For ScAlN2 (C2/m), the biaxial strain in the (001) plane is varied until the volume per atom comes to 10.27 Å³ within 0.02 Å³. Runs use VASP 6.6.1 with PBEsol. Each run must use one of the following settings: 0, +1, +2 and +3 %.

The first run, at 0 %, gives 9.85 Å³. With the value too low, the search moves toward +2 % because stretching a crystal usually gives it more volume. That run gives 10.12 Å³.

From a straight line through the last two results, the target lies near +3.1 %. At +3 %, the closest available setting, the result is 10.26 Å³. With this result inside the tolerance, the search for 10.27 Å³ is complete.